**Lattice parameter c of WN (WC type) versus share of N replaced by B: search for a target value**

Runs with r2SCAN in the unnamed plane-wave code determine at which share of N replaced by B the lattice parameter c of WN (WC type) comes to 2.865 Å, within 0.001 Å. The available settings are limited to 0, 3.7, 5.56 and 12.5 %.

The run at 0 % comes first and gives 2.894 Å.

With the value of the first run too high at the extreme setting, the search can proceed in one direction only. It continues with 5.56 %, giving 2.877 Å.

A linear estimate from the last two runs gives about 9.5 %. The closest setting available is 12.5 %, which yields 2.865 Å.

The result meets the target of 2.865 Å within tolerance, so the search stops here, after three runs.